# Identification of a crystal with a specified effective hole mass among crystals of space group Cm

Among 10 crystals of space group Cm, the one with an effective hole mass of 2.1 mₑ, within 0.1 mₑ, is sought. The effective hole mass is calculated with PBE+D3(BJ) in the unnamed plane-wave code for one candidate at a time.

Below, each candidate is listed with its band gap from earlier calculations.

```
candidate    band gap (eV)
W4Te3Se5             0.811
In8Se7S              0.339
BiSb3Se5S            0.334
Be2I3Br              4.083
WMoSe3S              0.814
AlGa2In3Se6          0.948
Nb2Se3SBr4           0.801
Sn3Se5S              0.459
W3MoS4O4             0.757
WMo3Se4S4            0.779
```

Earlier results for crystals of space group Cm show that those with a larger band gap mostly have a larger effective hole mass. This is used to guide the choice of candidates. A first calculation is made for W3MoS4O4, yielding 0.5 mₑ. A larger band gap is sought in the next candidate because the last result lies below the target. This leads to Be2I3Br, with 4.083 eV, which gives 2.1 mₑ. This crystal is therefore accepted as the one looked for, and the search is concluded.